The question for this part of the work was which of 10 crystals of four elements reaches an effective hole mass of 0.54 mₑ, within 0.04 mₑ. We answered it with r2SCAN calculations in VASP, one candidate after another. Previous calculations provide the band gap for all candidates, which are summarised in the table that follows.

| candidate | structure | band gap (eV) |
|---|---|---|
| LiTiAlPd | F-43m | 0.926 |
| CsSnI2Cl | P4/mmm | 0.473 |
| Pb4TeSeS2 | I-4m2 | 0.430 |
| MgZrInIr | F-43m | 0.880 |
| AlInB2P4 | Amm2 | 0.661 |
| AlGa4P4N | Cm | 0.579 |
| KYBr2Cl2 | R3m | 4.548 |
| Al3Ga2In5As10 | Pm | 0.572 |
| CsLuCdTe3 | Cmcm | 1.909 |
| ScAl2B5N8 | Cm | 2.796 |

For crystals of four elements, previous results indicate that the effective hole mass tends to be larger where the band gap is larger, and the choice of the next candidate followed this trend. For LiTiAlPd, the first candidate, the effective hole mass turned out to be 1.05 mₑ. Since the value lay above the target, the next candidate was Pb4TeSeS2, which has a smaller band gap of 0.430 eV, and its calculation returned 0.12 mₑ. From a linear estimate based on the last two results we expected the target near a band gap of 0.654 eV, so we took AlInB2P4, the closest remaining candidate at 0.661 eV, and obtained 0.30 mₑ. The result was too low. We therefore chose a candidate with a larger band gap, MgZrInIr with 0.880 eV, and obtained 0.54 mₑ. The search therefore stopped with this crystal as the one being looked for.